At which pressure the lattice parameter c of MgCu2O4 (I4_1/a) reaches 9.401 Å, within 0.005 Å, is determined below by a series of SevenNet-l3i5 calculations in SevenNet. The available runs are restricted to the settings 0, 1.5, 3 and 6 GPa.

Starting at 0 GPa, the calculation returns 9.429 Å. The last value was too high. Because pressure usually shortens the lattice parameters, the search continued at 1.5 GPa, where the value is 9.400 Å. This meets the target: at 1.5 GPa, the result is 9.400 Å.